This page records a search for the share of As replaced by P that brings the volume per atom of LiZnAs (half-Heusler) to 16.257 Å³ (tolerance 0.090 Å³), using PBE in the unnamed plane-wave code. The only settings available for runs are 0, 25, 50, 75 and 100 %.

The first run, at 100 %, gives 15.820 Å³.

Since the starting setting was already an extreme one and the result was too low, I could only move in one direction. The next run, with 50 %, gives 16.736 Å³.

By a straight line through the two latest results the target lies at about 76 %. At 75 %, the closest available, I get 16.272 Å³.

That is close enough to 16.257 Å³, so I ended the search here.